## Which of the crystals of space group Ibam has the band gap I was after

I searched 8 crystals of space group Ibam for a band gap of 2.76 eV, with a tolerance of 0.10 eV, calculating one candidate at a time with PBE in Quantum ESPRESSO 7.5. Earlier calculations give the formation energy of each candidate, listed in the table below.

| candidate | formation energy (eV/atom) |
|---|---|
| Sr2SI2 | -1.8826 |
| Ba2SeI2 | -1.9049 |
| Ba2SI2 | -1.9565 |
| K2CdAu4S4 | -0.5873 |
| Na3LiO2 | -1.1227 |
| Sr2I2O | -2.2431 |
| CuAg3O2 | -0.0970 |
| LiAg3O2 | -0.5769 |

For crystals of space group Ibam, earlier results show that those with a higher formation energy mostly have a smaller band gap, so I used that to guide the choice.

I began with K2CdAu4S4. Its band gap comes out at 2.03 eV. To bring the value up, Na3LiO2 is chosen for its lower formation energy (-1.1227 eV/atom). Result: 0.81 eV. That result for Na3LiO2 goes against the trend, so the formation energy alone doesn't decide it. I continued from this point. To bring the value up, Sr2I2O is chosen for its lower formation energy (-2.2431 eV/atom). Result: 3.30 eV. A straight line through the last two results puts the target at a formation energy of about -2.0001 eV/atom. Of the candidates left, Ba2SI2 comes nearest with -1.9565 eV/atom, and it gives 2.77 eV. That matches 2.76 eV, so this is the crystal I was after, found in four runs.